## Search among crystals that contain gallium for a target minimum direct gap

Which of 14 crystals that contain gallium has a minimum direct gap of 2.032 eV, within 0.070 eV? To answer this, I calculated the minimum direct gap of one candidate after another with LDA in SIESTA. Before these calculations, I relaxed all structures with PBE+D3(BJ). I used the already known mean atomic masses of the candidates, collected in the following table.

```
candidate           mean atomic mass (u)
GaAuCl4 (C2/m)                     68.08
GaAlN2 (P-6m2)                     31.18
Ga5InTe5Se (Cm)                    98.37
GaSe (P6_3mc)                      74.35
AlGa2N3 (P-6m2)                    34.74
Ga6TeSe2S3 (Cm)                    66.67
GaS (P6_3/mmc)                     50.89
GaInSe2 (Pm)                       85.62
GaInSe2 (P-3m1)                    85.62
Ga7InTe8 (P3m1)                   101.48
GaIn3Se3S (Pm)                     85.39
Al2Ga5InSe8 (P3m1)                 71.82
GaInS2 (R3m)                       62.17
Ga2In2Se3S (P3m1)                  79.76
```

For crystals that contain gallium, earlier calculations show that the minimum direct gap mostly falls as the mean atomic mass rises: a higher mean atomic mass usually comes with a smaller minimum direct gap. This guided my choice.

The minimum direct gap of Ga6TeSe2S3, the first candidate, is 0.815 eV.

Since the result falls short of the target, the next candidate has a lower mean atomic mass. I took GaAlN2 (31.18 u) and obtained 2.071 eV.

With this result, the crystal meets the target value 2.032 eV, and no further candidates were needed.